# Finding the share of P replaced by Sb at which GaP (zinc blende) reaches a target density

Finding the share of P replaced by Sb at which the density of GaP (zinc blende) is 3.9 g/cm³, within 0.1 g/cm³, took several PBE calculations in GPAW, which I describe below. The settings open to us are 0, 25, 50, 75 and 100 %, and no other values can be run.

To begin with I tried 75 %, which gave 5.1 g/cm³.

The value was too high. A single run says nothing about the direction, so the second run went to 50 %, where the result was 4.8 g/cm³.

Going on in the same direction, to 25 %, seemed the natural next step, since the last one had not gone far enough. The result there was 4.4 g/cm³.

That step went the right way but not far enough, so I went further on to 0 %, which gave 3.9 g/cm³.

Since this lies within the tolerance, the search was complete after four runs.